The task is to find, among 12 crystals that contain osmium, a crystal with a maximum zone-centre phonon frequency without LO shift of 716.84 cm⁻¹, to within 20.00 cm⁻¹. Each candidate is calculated separately with PBE in the unnamed code. Known values of the volume per atom from earlier calculations are given for all candidates in the table below.

| candidate | structure | volume per atom (Å³) |
|---|---|---|
| Ca2LiOsO6 | Fm-3m | 11.494 |
| LiOsSn2O6 | Fm-3m | 12.281 |
| LiOsSi2O6 | Fm-3m | 11.159 |
| OsAsP | Pmn2_1 | 16.143 |
| NbOsO4 | Cmmm | 11.446 |
| OsP2 | Pnnm | 14.949 |
| LiOsGe2O6 | Fm-3m | 11.444 |
| LiOsPb2O6 | Fm-3m | 12.709 |
| OsO3 | ReO3 type | 13.271 |
| Al2Os | I4/mmm | 14.086 |
| Ti2MnOs | Heusler | 14.124 |
| LaOs4Bi12 | Im-3 | 27.955 |

Within crystals that contain osmium, earlier results show that the maximum zone-centre phonon frequency without LO shift is mostly lower when the volume per atom is larger. Candidates are chosen with this in mind.

1. The first candidate is LiOsPb2O6. Its maximum zone-centre phonon frequency without LO shift comes out as 758.24 cm⁻¹.
2. Since the value is above the target, the next choice is OsO3, whose volume per atom is larger at 13.271 Å³. The result is 724.25 cm⁻¹.

This is the crystal the search was looking for.